Among 12 crystals that contain aluminium, we look for one that reaches an effective electron mass of 0.272 mₑ, within 0.040 mₑ, calculating each candidate with PBEsol in VASP. The table below lists the band gap of every candidate, taken from earlier calculations.

| candidate | band gap (eV) |
|---|---|
| TaAlO4 (C2/m) | 4.092 |
| ScAl6GaN8 (C2/m) | 2.561 |
| Lu2YAlO6 (I4/m) | 2.904 |
| Al6SbAs2P3 (C2) | 0.850 |
| AlB4P4N (R3m) | 0.963 |
| AlBiS3 (P2_1/m) | 1.379 |
| Sc3Al2InN6 (Pmm2) | 0.940 |
| LaScAl4Bi2O12 (P-42m) | 2.531 |
| Sc2AlInN4 (Pmmm) | 0.777 |
| Zn3Al3As2PS3 (Cm) | 1.425 |
| YScAl2O6 (R32) | 4.060 |
| Al2GaInSbAs3 (P1) | 0.563 |

Earlier results for crystals that contain aluminium show that those with a larger band gap mostly have a larger effective electron mass, and this guides the choice of the next candidate.

The search starts with YScAl2O6, whose effective electron mass comes out as 3.089 mₑ. This is too high, so the next candidate has a smaller band gap: Sc2AlInN4, with 0.777 eV. It gives 0.263 mₑ. The crystal thus fulfils the condition, and the search ends after two runs.